## Screening crystals of space group Pbcn by their density

Our question is which of 9 crystals of space group Pbcn has a density equal to 5.355 g/cm³, within a tolerance of 0.090 g/cm³. We answer it by calculating one candidate at a time, with PET-MAD-S 1.6+D3(BJ) in UPET 0.3.1. Before we begin, we collect the known values of mean atomic mass for all candidates in a table.

```
candidate  mean atomic mass (u)
Te2C                         89
TiO2                         27
La2O3                        65
GeO2                         35
Sc2O3                        28
CaNb2O6                      36
Ga2O3                        37
Al2O3                        20
Y2O3                         45
```

Among crystals of space group Pbcn, a higher mean atomic mass has mostly gone together with a higher density in earlier results. This helps us decide which candidate to try next. The first candidate is Sc2O3, with a calculated density of 4.100 g/cm³. We are below the target, so we look for a higher mean atomic mass. The choice falls on Y2O3, with 45 u, which gives 5.358 g/cm³. Its value matches the target of 5.355 g/cm³ within the tolerance, so this crystal is the one we sought.